Target transverse speed of sound in crystals of space group P3m1

Which of 13 crystals of space group P3m1 has a transverse speed of sound of 2.786 km/s, within 0.040 km/s? We calculate the transverse speed of sound for one candidate at a time with Stillinger-Weber in LAMMPS. The following table gives the known mean nearest-neighbour distance of the candidates. All values are from earlier calculations.

| candidate | mean nearest-neighbour distance (Å) |
|---|---|
| Hg6Se5S | 2.607 |
| Cd6Te3Se2S | 2.645 |
| Zn6TeSeS4 | 2.387 |
| Cd4Hg2Se3S3 | 2.556 |
| Hg3TeS2 | 2.575 |
| Cd5HgSe4S2 | 2.575 |
| ZnCdSe2 | 2.494 |
| Cd2Hg2SeS3 | 2.540 |
| ZnCd2HgS4 | 2.452 |
| Zn4Cd4Te5S3 | 2.552 |
| Zn8TeSe3S4 | 2.402 |
| ZnHg3Se2S2 | 2.514 |
| Cd5HgTe4Se2 | 2.710 |

The choice follows a trend seen in earlier results for crystals of space group P3m1. When the mean nearest-neighbour distance is larger, the transverse speed of sound is mostly lower.

The search begins with Zn4Cd4Te5S3, which gives 2.110 km/s. The result is below the target. Next is Zn8TeSe3S4, whose mean nearest-neighbour distance is smaller, at 2.402 Å. It gives 2.670 km/s. This is too low. So a crystal with a smaller mean nearest-neighbour distance is next: Zn6TeSeS4, with 2.387 Å. It gives 2.779 km/s. This crystal meets the target of 2.786 km/s. The search ends here.